From 9 crystals of space group P4/nmm that contain oxygen, a crystal with a formation energy of -0.742 eV/atom, within 0.050 eV/atom, was sought. Each candidate was calculated individually with LDA in SIESTA.

Previously calculated values of the mean nearest-neighbour distance for the candidates are summarised below.

| candidate | mean nearest-neighbour distance (Å) |
|---|---|
| WMoO6 | 1.8171 |
| LiHO | 1.2994 |
| Sb2PClO | 2.5592 |
| CuSnO2 | 2.0041 |
| WO3 | 1.8299 |
| MoO3 | 1.8076 |
| SnPbO2 | 2.2645 |
| ZnSnO2 | 2.1137 |
| Sn2PbO3 | 2.2525 |

Earlier results for crystals of space group P4/nmm that contain oxygen had shown a tendency for those with a larger mean nearest-neighbour distance to have a higher formation energy as well, and the search made use of this.

A first calculation for WMoO6 yielded a formation energy of -2.399 eV/atom. The value was below the target. A crystal with a larger mean nearest-neighbour distance, Sb2PClO at 2.5592 Å, was calculated next and yielded -0.776 eV/atom. With this result, the crystal that was looked for had been found.